# Adjusting share of Li replaced by Na to reach a target mean nearest-neighbour distance in Li2Se (antifluorite)

For Li2Se (antifluorite), the share of Li replaced by Na is sought at which the mean nearest-neighbour distance equals 2.965 Å to within 0.020 Å. The calculations employ MACE-MPA-0 and were run in MACE. Runs are possible at 0, 37.5, 50, 87.5 and 100 % and at no other settings.

The initial run was made at 50 % and produced 2.817 Å.

This value is too low, and a single run does not show in which direction to proceed. A second run was therefore made at 87.5 %, giving 2.904 Å.

The direction of the last step was correct, but its size was not sufficient. Proceeding further to 100 % gave 2.963 Å.

This lies within the tolerance of the target, and the search is concluded after three runs.